Worked exercise: from a list of 10 crystals of space group P2/m, identify one with a maximum atomic spin moment of 0.6 μB, give or take 0.1 μB. The calculations use r2SCAN in VASP and are done one by one. The following table lists the volume per atom of the candidates, as found in earlier calculations.

```
candidate   volume per atom (Å³)
MnGaS2I                    24.91
TiAl8CoNi4                 13.59
TiCu3O4                    11.49
TiNbV2O8                   10.57
CrNiPdPt                   13.93
CoAu3Sn4                   21.20
VCuBr2F                    20.45
MnGaSe2I                   27.31
Co4NiCu2Ir                 11.61
Co4NiCu2Pt                 11.74
```

In earlier results for crystals of space group P2/m, those with a larger volume per atom have mostly had a larger maximum atomic spin moment, so we choose candidates with this in mind.

For the first candidate, VCuBr2F, we obtain a maximum atomic spin moment of 2.7 μB.

To bring the value down, we move to TiCu3O4, whose volume per atom of 11.49 Å³ is smaller. Its result is 0.6 μB.

So this is the crystal we were seeking, and no further candidates need be examined.